Among 14 crystals of space group Pmm2, we look for one with a formation energy of -1.37 eV/atom, within 0.06 eV/atom. Each candidate is calculated in turn with r2SCAN in the unnamed plane-wave code. For every candidate, the mean atomic mass is known in advance:

| candidate | mean atomic mass (u) |
|---|---|
| Al5InP6 | 36.30 |
| PtRu11 | 108.90 |
| La6LuSc | 131.67 |
| NiPdSi2 | 55.32 |
| ZrTi2VSi4 | 43.78 |
| AlPt2Mo | 128.27 |
| Cr3MoO12 | 27.75 |
| AlGa3SbP3 | 56.35 |
| Ta2NbVN4 | 70.22 |
| Zn3CdO4 | 46.57 |
| Co2PdRuSi8 | 45.84 |
| ZrTiMo2Si4 | 55.42 |
| In6Sb5P | 110.72 |
| Al2Ga4AsP5 | 46.89 |

Earlier results for crystals of space group Pmm2 show that those with a higher mean atomic mass mostly have a higher formation energy. This guides the choice among the candidates.

The calculation for In6Sb5P, the first candidate, gives -0.24 eV/atom.

This is too high, so a crystal with a lower mean atomic mass is next: Al5InP6, with 36.30 u. It gives -0.68 eV/atom.

The last value is too high. A lower mean atomic mass points to Cr3MoO12, at 27.75 u, which gives -1.60 eV/atom.

No crystal meeting the condition was found in three runs. Taken together with the guiding rule, the results narrow the wanted mean atomic mass to the interval between 27.75 u and 36.30 u. The untried candidates all lie outside it, so the search ends. The closest value obtained was -1.60 eV/atom, for Cr3MoO12.